Strain along [100] under uniaxial stress and the volume per atom of Sr3AlAs3 (Cmce): locating a target value

Find the strain along [100] under uniaxial stress for which the volume per atom of Sr3AlAs3 (Cmce) equals 27.79 Å³, within 0.03 Å³. The calculations use PET-OMAD-S and run in UPET 0.3.1. Only the following settings can be computed: -4.5, -3, -1.5 and 0 %.

The first run is at 0 %. It gives 28.03 Å³. We have a value that is too high. It is known that stretching a crystal usually gives it more volume. This points to -3 % as the next setting. That run gives 27.58 Å³.

A straight line through the last two runs reaches the target at about -1.6 %. The nearest setting available is -1.5 %. It gives 27.80 Å³. That is within the tolerance, and no further run is needed.